## Search over biaxial strain in the (001) plane for a target Fermi velocity of NbC (rock salt)

The target was a Fermi velocity of 8.28 ×10⁵ m/s, within 0.01 ×10⁵ m/s, for NbC (rock salt), to be reached by choosing the biaxial strain in the (001) plane. The calculations were done with PBEsol in GPAW. The calculations could be set up only at the following settings: -2.4, -1.6, -0.8 and 0 %.

The first run, at 0 %, gave 8.21 ×10⁵ m/s. Starting from an extreme setting gave a value that was too low. With every remaining setting on one side, −0.8 % was tried next, and the result was 8.28 ×10⁵ m/s. This met the target within the tolerance. In all, two runs were made.